### Tuning the static permittivity of CaV2O6 (C2/m) through the pressure

This study searches for the pressure that brings the static permittivity of CaV2O6 (C2/m) to 12.91, to within 0.30, using PBE calculations in VASP 6.6.1. Only the settings 0, 1.5, 3 and 6 GPa were available for the runs.

Starting from 0 GPa, the first result is 11.61.

The opening run sat at one end of the available settings, and the value it produced was too low. The remaining candidates all lie on one side, so 3 GPa comes next. Its result is 12.94. The result lies within the tolerance, and the search is complete after two runs.